**Searching among crystals that contain sulfur for a wanted band gap**

Among 11 crystals that contain sulfur, I searched for the one whose band gap is 8.14 eV, with a tolerance of 0.10 eV. I calculated the band gap for each candidate in turn using HSE06@PBE in GPAW. Before these calculations, I had relaxed the crystal structures with PBEsol. Since the mean atomic mass was already available for all candidates, I collected it in this table.

```
candidate,structure,mean atomic mass (u)
MgAl4CdS8,F-43m,36
GeSnSeS,R3m,76
CaMgS2,Fd-3m,32
Pt4TeS7,R3m,94
CaSO4,Cmcm,23
CdSn2PbS4,C2/m,86
ZrSn3S8,R-3m,59
Cd4Pb2SeS5,P3m1,92
Ge3TeSeS,Cm,76
CsInS3,P2_1/c,69
ZnCdHgS3,P3m1,79
```

Earlier results for crystals that contain sulfur show that those with a higher mean atomic mass mostly have a smaller band gap. I used this to guide my choice. I started with Ge3TeSeS, which gave 0.59 eV. This was too low, so I chose a crystal with a lower mean atomic mass next: CaSO4, whose mean atomic mass is 23 u. It gave 8.11 eV. So this is the crystal I was searching for, and I stopped at this point.